A step-by-step screen of crystals of four elements for a wanted effective hole mass

In this example we have 10 crystals of four elements and want to find one whose effective hole mass is 0.152 mₑ, within 0.010 mₑ. The effective hole mass is calculated for one candidate at a time, using r2SCAN in the unnamed code.

The minimum direct gap of each candidate is already known from earlier calculations, and the table below lists it.

| candidate | minimum direct gap (eV) |
|---|---|
| Lu2TaN3O (Immm) | 0.55 |
| ZnCu2GeSe4 (I-4) | 0.31 |
| AlGa3Sb3P (Pmm2) | 0.53 |
| Na3Y3Se5S (Cm) | 2.77 |
| Zn5Te2Se2S (R3m) | 0.93 |
| HfSiGe2O8 (Cmm2) | 3.11 |
| AlGaSbP (P3m1) | 0.69 |
| Cd5HgSe3S3 (P3m1) | 0.60 |
| ZnCd4Te4Se (I-4m2) | 1.10 |
| HfTiPb2O6 (Fm-3m) | 2.97 |

Earlier results for crystals of four elements show that those with a larger minimum direct gap mostly have a larger effective hole mass as well, and we can use this to guide our choice. The first candidate is Zn5Te2Se2S, and the calculation gives an effective hole mass of 0.275 mₑ. The result is too high. Following our rule, we turn to Cd5HgSe3S3, which has a smaller minimum direct gap of 0.60 eV, and obtain 0.246 mₑ. Since the result is too high, the next candidate should have a smaller minimum direct gap. ZnCu2GeSe4, at 0.31 eV, gives 0.154 mₑ. That is close enough to 0.152 mₑ, which makes this crystal the one we wanted. We needed three runs to find it.